Among 10 crystals of space group P4/mmm, the search looks for one whose longitudinal speed of sound comes to 5.8 km/s, give or take 0.1 km/s, calculating candidates one by one with MACE-MPA-0 in MACE. Each candidate's mean nearest-neighbour distance has been calculated before, and those values are collected below.

```
candidate,mean nearest-neighbour distance (Å)
K2TaSbO6,2.1752
SrCdO2,2.4925
AuPd2Sn,2.8488
CaLa2CdAg4,3.2144
TiAlCo2,2.5286
TiNi2W,2.6361
Al3Ag,2.8542
TaAl5Rh4,2.6138
KCuO,2.1797
NbSiCN,2.1805
```

Earlier results for crystals of space group P4/mmm offer a useful guide: among them, a larger mean nearest-neighbour distance mostly goes with a lower longitudinal speed of sound. That pattern shapes the choice of which candidate to try.

The search starts with TiNi2W, which gives 5.2 km/s. The value lies below the target. A smaller mean nearest-neighbour distance is needed, and SrCdO2, with 2.4925 Å, gives 5.3 km/s. The result falls short, which calls for a crystal with a smaller mean nearest-neighbour distance. The choice falls on NbSiCN, at 2.1805 Å, and the calculation gives 7.8 km/s. After three runs, the search ends without a match. Judging by the results gathered so far and the rule that steered the search, the crystal we are looking for should have its mean nearest-neighbour distance somewhere between 2.1805 Å and 2.4925 Å, yet none of the candidates still untried falls in that window. The nearest result came from SrCdO2, at 5.3 km/s.